The maximum zone-centre phonon frequency without LO shift across crystals of space group P-4m2 that contain cadmium: a search for a set value

The aim is to identify, among 8 crystals of space group P-4m2 that contain cadmium, a crystal whose maximum zone-centre phonon frequency without LO shift is 217 cm⁻¹ within 10 cm⁻¹. Candidates are calculated sequentially with PET-OMat-S, using UPET 0.3.1.

The table below lists the bulk modulus of each candidate, taken from earlier calculations.

| candidate | bulk modulus (GPa) |
|---|---|
| HgCdTe2 | 33 |
| CdHgS2 | 51 |
| Zn3CdO4 | 118 |
| Cd2Co3Ni3N2 | 182 |
| Sc3Ta3Cd2 | 94 |
| Mg3CdO4 | 108 |
| CdCuO2 | 107 |
| Cd2TeS | 43 |

The selection relies on a trend seen in earlier results for crystals of space group P-4m2 that contain cadmium: a higher bulk modulus mostly accompanies a higher maximum zone-centre phonon frequency without LO shift. The search begins with CdCuO2, which gives 517 cm⁻¹. Since the value exceeds the target, the search moves to a lower bulk modulus and takes HgCdTe2 (33 GPa). Its result is 133 cm⁻¹. From the last two results, a linear estimate locates the target at a bulk modulus of about 49 GPa. CdHgS2, at 51 GPa, is the closest candidate left and gives 263 cm⁻¹. Joining the two latest results by a straight line gives a bulk modulus of roughly 45 GPa for the target. Among those left, Cd2TeS, with 43 GPa, lies nearest. Its result is 221 cm⁻¹. The result agrees with the target of 217 cm⁻¹ within the tolerance, and this crystal is therefore the one that was sought.